This search determines the pressure that gives Al3In2As3P2 (R3m) a minimum direct gap of 1.21 eV within 0.02 eV. Each run is a PBEsol calculation in the unnamed plane-wave code. Results can be obtained for 0, 2, 4 and 8 GPa, and for no setting in between or beyond.

A first run at 0 GPa yields 0.83 eV.

Starting from an extreme setting gave a value that is too low. That leaves settings on one side only, and the next run, with 4 GPa, gives 1.06 eV.

Fitting a straight line to the last two results puts the target near 6.6 GPa. The run is made at 8 GPa, the nearest available setting, giving 1.21 eV.

The value falls inside the tolerance, which ends the search.